Screening crystals that contain titanium for a target transverse speed of sound

The question was which of 10 crystals that contain titanium had a transverse speed of sound of 3.58 km/s, within 0.10 km/s. The transverse speed of sound was calculated with PBEsol in the unnamed plane-wave code, one candidate at a time. For each candidate, the volume per atom was available from previous calculations, as the table shows.

```
candidate  structure  volume per atom (Å³)
Ti3AlN4         P3m1                  11.5
Ti5Ni3        P4/mmm                  13.9
Ti4CN2         I-4m2                  10.8
Sr2TiNbO6       I4/m                  12.3
TiSnPb2O6      Fm-3m                  12.8
TiNb2N3         Cmcm                  10.1
TiSnPb2O6       P4mm                  13.2
ZrTiZn2O6         R3                  10.9
TiAlCuRh        P4mm                  13.6
Ti5Ru4W       P4/mmm                  14.4
```

Earlier results for crystals that contain titanium had shown that those with a larger volume per atom mostly had a lower transverse speed of sound, and this guided the choice.

The search began with Ti5Ni3, which gave 2.81 km/s.

Too low a value led to TiSnPb2O6 (Fm-3m), whose volume per atom of 12.8 Å³ was smaller. The calculation gave 2.30 km/s.

The calculation for TiSnPb2O6 (Fm-3m) went against the rule of thumb and led away from the target. Evidently more than the volume per atom mattered. The search went on. As the value was below the target, Ti4CN2 was calculated next, having a smaller volume per atom, 10.8 Å³. It gave 5.00 km/s.

The result exceeded the target, and a candidate with a larger volume per atom was chosen, Sr2TiNbO6 at 12.3 Å³. This gave 3.58 km/s.

This result met the target of 3.58 km/s within the tolerance, so the crystal sought had been identified after four runs.